Which of 16 crystals that contain germanium has a formation energy of −3.0498 eV/atom, within 0.1000 eV/atom? We calculate the formation energy for one candidate at a time, using MACE-MPA-0 in MACE. For each candidate, the volume per atom is already known from earlier calculations. The table shows these values.

| candidate | structure | volume per atom (Å³) |
|---|---|---|
| Ti3NiPt2Ge3 | I-4m2 | 17.2 |
| TaRu2Ge | P4/mmm | 14.9 |
| Ir8Si7Ge | R3 | 13.4 |
| CoAgGe2 | Pmn2_1 | 16.8 |
| NiPd2PtGe2 | P-4m2 | 15.0 |
| Si7Ge | R3 | 18.7 |
| Ge2Sn5C3 | R3m | 21.2 |
| ScGeBiTe2Se2 | Pmm2 | 29.7 |
| CaGe2PbO6 | P4/mmm | 11.4 |
| SiGe3Sn4O16 | Immm | 10.9 |
| Si4Ge3Sn2Pb2C5 | Pm | 17.7 |
| MnNiPtGe | F-43m | 14.0 |
| ZrHf2GeO8 | R3m | 10.6 |
| GeSiC2 | P3m1 | 11.5 |
| MgCdGeSnO6 | R3 | 11.3 |
| Ru2Os2GeSn3 | P1 | 16.7 |

I used a trend from earlier results for crystals that contain germanium. In these, a larger volume per atom mostly comes with a higher formation energy.

The search begins with Si4Ge3Sn2Pb2C5. Its formation energy is 0.5226 eV/atom. The value is too high, so the next crystal needs a smaller volume per atom. We try SiGe3Sn4O16 (10.9 Å³) and get −1.8620 eV/atom. The result is above the target. The next candidate should have a smaller volume per atom. We choose ZrHf2GeO8, at 10.6 Å³. It gives −2.9846 eV/atom. This is within the tolerance of the target. So this is the crystal we were looking for.